**Which of the crystals of space group P-6m2 that contain sulfur has the wanted shear modulus**

Goal: among 12 crystals of space group P-6m2 that contain sulfur, find one whose shear modulus is 22.3 GPa within 1.0 GPa. Method: MACE-MPA-0+D3(BJ) calculations in MACE 0.3.16, one candidate after another. Earlier calculations give the volume per atom of each candidate, as listed below.

| candidate | volume per atom (Å³) |
|---|---|
| MoSnS4 | 19.5 |
| Y2GaInS6 | 23.4 |
| AlGaIn2S6 | 20.6 |
| WMoTe2S2 | 20.8 |
| In4SeS3 | 28.0 |
| Ga2SeS | 23.5 |
| In2SeS | 28.7 |
| GaInSeS | 26.0 |
| Hf2SO | 13.9 |
| NaLiS2 | 18.4 |
| WMoS4 | 17.9 |
| Y4As2S3 | 25.0 |

To decide which candidate to try, we use what is known about crystals of space group P-6m2 that contain sulfur. Earlier results show that those with a larger volume per atom mostly have a lower shear modulus.

Candidate 1 is WMoTe2S2, with a calculated shear modulus of 30.7 GPa. This is too high, so the next candidate should have a larger volume per atom. We take Y4As2S3, whose volume per atom is 25.0 Å³. It gives 26.2 GPa. Linear estimate: a volume per atom of about 28.6 Å³. Nearest candidate left: In2SeS, with 28.7 Å³. Result: 19.9 GPa. From the last two results, a straight line points to a volume per atom near 27.3 Å³. In4SeS3 is nearest among those left, with 28.0 Å³, and gives 21.7 GPa. No further crystals need to be checked, because this result is within the tolerance. This crystal is the one that was looked for.